We're looking among 9 films with (110) faces that contain nitrogen for one with an ionisation energy of 3.67 eV, to within 0.10 eV. We work through them one by one, using PBEsol in GPAW. Here is the band gap of each candidate, from earlier calculations:

```
candidate,crystal structure,film,band gap (eV)
YScInN3(110),I4mm,4.7 Å,0.627
TaNO(110),C2/m,7.4 Å,2.385
Si4AsN3O2(110),–,"9 Å, As at the surface",0.875
YN(110),rock salt,3.4 Å,0.848
H4BrN(110),P-43m,8.4 Å,3.766
In2AsN(110),–,"9 Å, N at the surface",0.168
Sc2InN3(110),I4/mmm,4.5 Å,1.036
Ge2N2O(110),Cmc2_1,9.8 Å,1.980
YAl2N3(110),Cmc2_1,10.0 Å,2.071
```

So to pick the next candidate, we lean on what earlier results show for films with (110) faces that contain nitrogen: those with a larger band gap mostly have a higher ionisation energy.

First up is YAl2N3(110): 3.79 eV. Too high. Next is Ge2N2O(110), whose band gap is smaller at 1.980 eV, and it gives 6.62 eV. So Ge2N2O(110) took us further from the target, even though band gap said otherwise. Band gap is only a rough guide, and the search continues. Since the result is above the target, we pick YScInN3(110) with its smaller band gap of 0.627 eV. That gives 3.61 eV. That matches the target of 3.67 eV within the tolerance, so this crystal is the one we wanted.